Goal: find the biaxial strain in the (100) plane at which the density of CdPb3Te4 (Imma) is 8.45 g/cm³, give or take 0.02 g/cm³. The calculations are done with PBEsol in VASP. Runs can only be done at the following settings: -2.4, -1.6, -0.8 and 0 %.

The first result, at 0 %, is 8.09 g/cm³. So far the result is too low. The physics helps here: stretching a crystal usually lowers its density. Following that, we go to -1.6 %, which gives 8.33 g/cm³. From a straight line through the last two points, the target should be at roughly -2.40 %. At -2.4 %, the nearest setting, we get 8.46 g/cm³. The target of 8.45 g/cm³ is met within the tolerance, and the search ends here.